Sought is the pressure at which LaB6 (Pm-3m) has a lattice parameter a of 4.0923 Å, within 0.0030 Å. Calculations with PBEsol in GPAW are used. The settings available for runs are limited to 0, 2.5, 5, 7.5 and 10 GPa.

At 0 GPa, a value of 4.1288 Å is obtained.

It is known that pressure usually shortens the lattice parameters. With the current value too high, 5 GPa was therefore chosen next, and 4.0928 Å was obtained.

Since the target is reached within the tolerance, the search is complete.